At which biaxial strain in the (0001) plane does the density of SiSn (P3m1) come to 4.427 g/cm³, within 0.005 g/cm³? I tried to answer this with SevenNet-l3i5 calculations in SevenNet. I could only run the calculations at -1.5, -1, -0.5 and 0 %, so the answer has to come from those settings.

At 0 %, the result is 4.330 g/cm³. So far the value was too low. It is well established that stretching a crystal usually lowers its density, so the next setting to try was -0.5 %, and it gave 4.362 g/cm³. Drawing a straight line through the last two results, I expect the target near -1.52 %. I ran the closest available setting, -1.5 %, and got 4.427 g/cm³. That result lies within the tolerance, so three runs were all it took.